Calculations with PET-OMAD-S in UPET 0.3.1 are used to locate the share of P replaced by As at which the volume per atom of AlP (R-3m) equals 22.3 Å³ to within 0.1 Å³. Runs are available only at 0, 25, 50, 75 and 100 %.

We begin at 0 % and obtain 21.0 Å³. The starting run, at the edge of the range, returned a value below the target. This leaves settings on a single side. The run with 50 % follows and yields 22.4 Å³. This meets the target of 22.3 Å³ within the allowed deviation. No further runs are needed.